We run the unnamed code with PBE at several values of the pressure until the density of Zr2HfO6 (P-3m1) lies within 0.010 g/cm³ of 7.877 g/cm³. The setup permits runs at 0, 2.5, 5, 7.5 and 10 GPa. No intermediate or further settings enter the calculation.

Starting at 0 GPa, we find 7.583 g/cm³. The current value is too low. Since pressure raises the density, the search moves to 5 GPa, which gives 7.736 g/cm³. From a linear estimate through the last two points, the target lies at about 9.6 GPa. At the nearest setting, 10 GPa, we find 7.881 g/cm³. This lies within the tolerance, and the search ends after three runs.